Search among crystals of space group Fm-3m for a specified minimum direct gap

From a set of 11 crystals of space group Fm-3m, a crystal with a minimum direct gap of 4.0 eV (tolerance 0.1 eV) is sought. The calculations are carried out with PBE+D3 in CP2K 2026.2, for one candidate at a time.

For each candidate, the volume per atom is available from earlier work and appears in the table below.

```
candidate   volume per atom (Å³)
Cs2LiInBr6                 33.84
Rb2SnCl6                   30.59
Ba2SbPO6                   13.68
Rb2SnBr6                   35.49
K2LuAgCl6                  28.82
Li3Sb                      16.65
K3Bi                       40.64
K2NaAlF6                   14.02
Li3Bi                      18.10
Cs2InAgBr6                 34.71
Cs2AgSbBr6                 36.27
```

Among crystals of space group Fm-3m, earlier results indicate that a larger volume per atom mostly goes with a smaller minimum direct gap. The choice of candidates follows this trend. For the first candidate, K2NaAlF6, the calculation yields 6.9 eV. Too high, so K2LuAgCl6 is tried next, with a larger volume per atom of 28.82 Å³. Its result is 3.9 eV. This is close enough to the target of 4.0 eV, and the search concludes with this crystal after two runs.